**The density of NbAl10W (P312) as a function of biaxial strain in the (0001) plane**

The question considered here is the biaxial strain in the (0001) plane at which NbAl10W (P312) attains a density of 4.80 g/cm³, with a tolerance of 0.01 g/cm³. Calculations with PBEsol, carried out in VASP, are used to answer it. Calculations are available only at -1.5, -0.75, 0, +0.75 and +1.5 %.

The first run, at -0.75 %, gives 4.91 g/cm³. The value obtained so far is too high. Since stretching a crystal usually lowers its density, the next setting is 0 %, which gives 4.86 g/cm³.

On a linear estimate from the last two points, the target would be met at about +0.90 %. A run at +0.75 %, the nearest setting available, gives 4.80 g/cm³. The result meets the target of 4.80 g/cm³ within the tolerance, so the search stops after three runs.